Calculations with PBE+D3(BJ) in VASP are used to determine the biaxial strain in the (0001) plane at which the density of GeC (R-3m) equals 5.733 g/cm³, within a tolerance of 0.020 g/cm³. Each run must use one of the following settings: -2.4, -1.2, 0, +1.2 and +2.4 %.

Starting at 0 %, the value comes out as 5.606 g/cm³. The value obtained so far is too low. Since stretching a crystal usually lowers its density, the next run uses -1.2 %, which gives 5.730 g/cm³. This agrees with the target of 5.733 g/cm³ within the tolerance, which concludes the search after two runs.